**Finding the strain along [010] under uniaxial stress that gives ThO2 (Pnma) a chosen uniaxial stress**

At which strain along [010] under uniaxial stress does the uniaxial stress of ThO2 (Pnma) come to 2.155 GPa, within 0.400 GPa? Calculations with r2SCAN in the unnamed plane-wave code answer this. Runs are available only at the following settings: -2, -1, +1 and +2 %.

The first calculation is done at -1 % and comes out at -2.132 GPa. So far the result is too low. It is known that more stretching needs more tensile stress, which points the search toward +2 %. That run gives 4.001 GPa. A straight line through the last two runs reaches the target at about +1.1 %. The nearest available setting is +1 %, which gives 2.065 GPa. That is within the tolerance of the target, so the search ends after three runs in total.

All runs from this section are collected below, in the order in which they were made.

```
strain (%)  uniaxial stress (GPa)
-1                         -2.132
2                           4.001
1                           2.065
```